Tuning the volume per atom of Li2NbBiO6 (R-3) by biaxial strain in the (0001) plane

The volume per atom of Li2NbBiO6 (R-3) should come to 11.5 Å³, within 0.1 Å³. The biaxial strain in the (0001) plane that achieves this is sought with PBE in Quantum ESPRESSO. The available settings are 0, +1.5, +3 and +4.5 %, and nothing in between can be run.

A first calculation at +4.5 % returns 12.0 Å³.

Current value: too high. It is known that stretching a crystal usually gives it more volume. Accordingly, +1.5 % comes next and gives 11.8 Å³.

Right direction, too short a step. Moving on to 0 % gives 11.6 Å³.

That meets the target: 0 %, with 11.6 Å³, after three runs.